PBE calculations in VASP 6.6.1 are used to find the pressure at which MgS (rock salt) has a minimum direct gap of 3.844 eV, to within 0.040 eV. Runs are limited to 0, 2.5, 5 and 10 GPa.

Run 1 at 0 GPa yields 3.619 eV. With the first run at one end of the range and its value too low, there is only one direction left to search. 5 GPa comes next and yields 4.098 eV. Drawing a straight line through the last two results gives about 2.3 GPa. 2.5 GPa is the nearest setting and yields 3.868 eV. This is within the tolerance, so the search ends.

Each run from the text above is listed below in the sequence in which it was done.

| pressure (GPa) | minimum direct gap (eV) |
|---|---|
| 0 | 3.619 |
| 5 | 4.098 |
| 2.5 | 3.868 |